# Selecting from crystals that contain indium by density of states near the Fermi level

Question: which of 12 crystals that contain indium has a density of states near the Fermi level of 0.433 states/eV per atom, within 0.020 states/eV per atom? The density of states near the Fermi level is calculated one candidate at a time with PBE in Quantum ESPRESSO. Known mean nearest-neighbour distances of the candidates, from earlier calculations:

| candidate | structure | mean nearest-neighbour distance (Å) |
|---|---|---|
| LaInPd | P-62m | 2.980 |
| LiIn2Rh | Heusler | 2.822 |
| ZrMnInAu | P4mm | 2.886 |
| Be3InSb2P | P-6m2 | 2.389 |
| InNi3AgBi | P-6m2 | 2.659 |
| InIr | CsCl type | 2.820 |
| InBP2 | P3m1 | 2.140 |
| InPd | P-3m1 | 2.715 |
| Li2InNi | F-43m | 2.691 |
| In2AgSn | P4/mmm | 3.123 |
| InAgO | P4/mmm | 2.305 |
| AlIn3Sb3As | Pmmm | 2.870 |

Among crystals that contain indium, a larger mean nearest-neighbour distance has mostly gone with a higher density of states near the Fermi level in earlier results. The search uses this to pick candidates. The first candidate is AlIn3Sb3As. Its density of states near the Fermi level comes out as 0.515 states/eV per atom. Too high. InPd, whose mean nearest-neighbour distance is 2.715 Å, is smaller in mean nearest-neighbour distance and gives 0.451 states/eV per atom. This crystal matches the target within the tolerance, which ends the search after two runs.